Among 8 crystals of space group I4/mmm that contain silver, we seek one whose product of resistivity and mean free path is 16.5 ×10⁻¹⁶ Ω m², to within 0.2 ×10⁻¹⁶ Ω m². Runs in VASP with PBE give the product of resistivity and mean free path candidate by candidate.

Earlier calculations give the volume per atom of each candidate:

| candidate | volume per atom (Å³) |
|---|---|
| ScAg2 | 19.030 |
| AgW4 | 16.545 |
| Ag2Pt | 16.857 |
| YAg2 | 21.691 |
| YAg2P2 | 18.750 |
| LuAg2 | 20.706 |
| NiAg3 | 16.007 |
| Ti2Ag | 17.318 |

The choice follows a trend seen in earlier results for crystals of space group I4/mmm that contain silver. Those with a larger volume per atom mostly have a larger product of resistivity and mean free path. For YAg2P2, the first candidate, the calculation gives 12.8 ×10⁻¹⁶ Ω m². The value is too low. Next comes YAg2, with a larger volume per atom of 21.691 Å³, and it gives 16.4 ×10⁻¹⁶ Ω m². The result matches the target of 16.5 ×10⁻¹⁶ Ω m² within the tolerance. This is the crystal the search looks for.